So for AcN (wurtzite), we're looking for the share of N replaced by Si where the lattice parameter a comes out at 4.32 Å, within 0.01 Å. The runs are PBEsol, done in the unnamed plane-wave code. Runs are possible at 0, 5.56, 8.33 and 16.67 %. That's the full list.

We start at 5.56 %. That gives 4.27 Å. That's too low. One run doesn't tell us which way to go. So we try 8.33 % next. It gives 4.28 Å. Draw a straight line through the last two runs. It hits the target at about 19.4 %. The nearest setting we can use is 16.67 %. There we get 4.32 Å. This one is within the tolerance. So we are finished. It took three runs.